Among 10 crystals that contain lead, the aim is to find one whose band gap is 5.071 eV, within 0.200 eV. Each candidate is calculated in turn with PBEsol using FLEUR. The calculations start from structures that had already been relaxed with HSE06. Already available for all candidates is the mean atomic mass, listed here:

```
candidate         mean atomic mass (u)
Ba4PbO5 (I4/m)                    83.7
PbTiO3 (P4mm)                     60.6
SrPbO2 (P-3m1)                    81.7
ZnHgPbSe3 (P3m1)                 118.3
Ca2PbO4 (I4/mmm)                  50.2
PbS2 (Fd-3m)                      90.4
Sr2PbO4 (I4/mmm)                  63.8
CaPb3F8 (Pm-3m)                   67.8
Ca3PbF8 (Pm-3m)                   40.0
PbS (rock salt)                  119.6
```

In earlier results for crystals that contain lead, mean atomic mass and band gap have mostly moved in opposite directions, a higher mean atomic mass going with a smaller band gap. This helps decide which candidate to try.

The search starts with Ba4PbO5, whose band gap comes out as 2.091 eV.

Since the value is too low, the search turns to a lower mean atomic mass, choosing Ca3PbF8 (40.0 u). It gives 4.952 eV.

This crystal is the one that was looked for, so the search ends after two runs.